For K2CuAs (Cmcm), the biaxial strain in the (001) plane giving a band gap of 1.05 eV within 0.01 eV is located with PBE calculations in VASP. Runs exist for -2.25, -1.5, -0.75 and 0 % and for no other setting.

The first run, at 0 %, gives 1.01 eV. The first run used an extreme setting and gave a value below the target, so only settings on one side remain. The next is -1.5 %, which gives 1.08 eV. From a straight line through the last two results, the target lies at about -0.86 %. We run at -0.75 %, the nearest setting available, and obtain 1.04 eV. The target of 1.05 eV is thus met within tolerance, after three runs.